### Finding the biaxial strain in the (001) plane at which KMgF3 (cubic perovskite) attains a chosen minimum direct gap

The aim here is to find at which biaxial strain in the (001) plane the minimum direct gap of KMgF3 (cubic perovskite) comes to 7.056 eV, within 0.020 eV. I answer this with PBE calculations in VASP. Calculations can be carried out only at the following settings: 0, +1.2, +2.4 and +3.6 %.

I started the search at 0 %, which gave 7.295 eV. Starting from an extreme setting gave a value that was too high. With every remaining setting on one side, +2.4 % was tried next, and the result was 7.049 eV. This is close enough to 7.056 eV to fall within the tolerance, so no further runs were needed.